The aim was to identify, among 12 films with (100) faces, a crystal whose ionisation energy equals 5.9 eV to within 0.1 eV. Calculations at the HSE06 level were run with the unnamed plane-wave code for one candidate at a time. The table below gives the band gap of each candidate, as obtained in earlier calculations.

\begin{tabular}{lrrr}
\hline
candidate & crystal structure & film & band gap (eV) \\
\hline
Cd2SiSnP4(100) & I-4 & 5.8 Å & 1.43 \\
LaZnPO(100) & P4/nmm & 8.0 Å & 2.05 \\
Ba2HfSe4(100) & I4/mmm & 10.2 Å & 1.98 \\
SrAlGaS4(100) & P4/nbm & 11.0 Å & 3.95 \\
ZnGeO3(100) & Pnma & 10.1 Å & 3.37 \\
Mg2CdSeS2(100) & Cmc2\_1 & 12.3 Å & 3.56 \\
Sn2Te5(100) & C2/m & 5.8 Å & 1.57 \\
Cu2SiS3(100) & Cmc2\_1 & 10.8 Å & 2.81 \\
Pb7Se2S5(100) & C2/m & 8.2 Å & 1.72 \\
Ca2SnO4(100) & Pbam & 8.6 Å & 2.95 \\
Cd3Hg2SeS4(100) & I-4m2 & 8.3 Å & 1.78 \\
Cd4HgTe4Se(100) & Imm2 & 6.8 Å & 2.04 \\
\hline
\end{tabular}

Since, for films with (100) faces, a larger band gap has mostly been accompanied by a higher ionisation energy in earlier results, candidates are chosen with this in view.

1. For Cd4HgTe4Se(100), calculated first, the result was 5.7 eV.
2. The value falls short of the target. Accordingly, LaZnPO(100), whose band gap is larger at 2.05 eV, was calculated next and yielded 4.2 eV.
3. The result for LaZnPO(100) moved away from the target, contrary to the rule of thumb. The band gap is therefore not the only factor, and the search was continued. A result below the target was obtained, so Mg2CdSeS2(100) was selected, having a larger band gap of 3.56 eV. The calculation gave 6.8 eV.
4. A linear estimate from the last two results indicated a band gap of about 3.04 eV. The nearest remaining candidate, Ca2SnO4(100) (2.95 eV), yielded 6.5 eV.
5. Since the last result was too high, a candidate with a smaller band gap was taken. For Cu2SiS3(100) (2.81 eV), 6.0 eV was obtained.

This crystal is therefore the one that was sought, and the search is ended.